Finding the biaxial strain in the (100) plane that gives BaZrS3 (Pnma) the wanted volume per atom

We want the biaxial strain in the (100) plane that brings the volume per atom of BaZrS3 (Pnma) to 23.890 Å³, allowing 0.030 Å³ either way. Calculations with PET-OMAD-S in UPET settle this. Calculations are only available at the following settings: 0, +1, +2 and +3 %.

We start at 0 %, which gives 23.682 Å³. The value so far is too low. Since stretching a crystal usually gives it more volume, the next setting to try is +1 %, which gave 23.870 Å³. This is close enough to the target of 23.890 Å³, and the search ends after two runs.